**Choosing among crystals of three elements by Fermi velocity**

Among 12 crystals of three elements, which one has a Fermi velocity of 9.30 ×10⁵ m/s, to within 0.20 ×10⁵ m/s? Each candidate is calculated in turn with PBE, using FLEUR MaX-R8.1. Before these calculations, all structures were relaxed using r2SCAN.

The following table gives the known mean atomic mass for each candidate.

\begin{tabular}{lrr}
\hline
candidate & structure & mean atomic mass (u) \\
\hline
GaInSb2 & R-3m & 107.0 \\
HfWSi & I4mm & 130.1 \\
HfMoC2 & P-4m2 & 74.6 \\
GaInBi2 & R-3m & 150.6 \\
ZnPbTe2 & R-3m & 131.9 \\
In2SbN & P-4m2 & 91.4 \\
AlMoN2 & P3m1 & 37.7 \\
TiTaNb2 & Heusler & 103.7 \\
AlCuRu2 & Heusler & 73.2 \\
ScZn2Ru & Heusler & 69.2 \\
CuAu2Sn & P-6m2 & 144.0 \\
ZrMoSi2 & Pmm2 & 60.8 \\
\hline
\end{tabular}

To guide the choice, we rely on earlier results for crystals of three elements: where the mean atomic mass is higher, the Fermi velocity is mostly higher as well.

For ZrMoSi2, the first candidate, the calculated Fermi velocity is 5.12 ×10⁵ m/s. The result is below the target, so we move to a crystal with a higher mean atomic mass. We choose HfWSi (130.1 u), which gives 4.15 ×10⁵ m/s. This result for HfWSi goes against the rule of thumb, moving away from the target. The mean atomic mass is evidently not the only factor, so the search goes on. To bring the value up, we pick a crystal with a higher mean atomic mass: GaInBi2, at 150.6 u. This gives 9.39 ×10⁵ m/s. That is within the tolerance, so the search ends here after three runs.